# Finding the pressure that gives MgAg (CsCl type) a chosen mean nearest-neighbour distance

For MgAg (CsCl type), a mean nearest-neighbour distance of 2.81 Å is targeted, with a tolerance of 0.01 Å. The pressure is varied, and each setting is calculated with vdW-DF-C09 in SIESTA 5.4.2. Each calculation must use one of the settings 0, 2, 4, 6 and 8 GPa. Settings outside this list are not available.

A first calculation is made at 0 GPa. It yields 2.85 Å. The value obtained so far was too high. It is known that pressure usually brings the atoms closer together. The next run therefore used 2 GPa, on the side this points to. It gave 2.83 Å.

A linear estimate puts the target at roughly 4.0 GPa. The nearest setting, 4 GPa, gives 2.80 Å. The target was 2.81 Å, and this result lies within the tolerance. The search therefore ends.